Worked exercise: setting the formation energy of Sr3CdFe2O6 (C2/m) through the share of Sr replaced by Ba

The exercise asked at which share of Sr replaced by Ba the formation energy of Sr3CdFe2O6 (C2/m) reached -2.11 eV/atom, within 0.01 eV/atom. Calculations with vdW-DF-cx in SIESTA were used to answer it. The available settings were 0, 33.3, 66.7 and 100 %, and no calculations were made between or beyond them.

The search started with a run at 33.3 %, which gave -2.14 eV/atom. Too low, but one run alone did not reveal which way to move. A run at 100 % followed and gave -2.09 eV/atom.

According to a straight line through the two latest points, the target lay near 73 %. A run at 66.7 %, as close to this as possible, gave -2.11 eV/atom. This was within the tolerance of the target, and the search ended after three runs.